## Screening crystals that contain tantalum for a target density

Which of these 9 crystals that contain tantalum has a density of 5.65 g/cm³, within 0.20 g/cm³? We calculate the density one candidate at a time, using PBEsol in the unnamed plane-wave code.

The mean atomic mass of each candidate is already known:

| candidate | structure | mean atomic mass (u) |
|---|---|---|
| Sr2LaTaO6 | Pmm2 | 59 |
| TaNiIr | Pnma | 144 |
| Ta3Mo3CN5 | P2 | 76 |
| TaNbW2 | Cmm2 | 160 |
| TaNb2CN2 | P3m1 | 68 |
| TaNb2N3 | R32 | 68 |
| TaV | P4/nmm | 116 |
| Ta3Mo2 | R-3m | 147 |
| TaW2N3 | P-62m | 98 |

Earlier results for crystals that contain tantalum show that a higher mean atomic mass mostly goes with a higher density. This guides the choice. Run 1 is Ta3Mo3CN5. The density comes out at 12.24 g/cm³. Above target. Next candidate: Sr2LaTaO6, whose mean atomic mass is lower at 59 u. Result: 5.75 g/cm³. This is the crystal in question, and the search is done.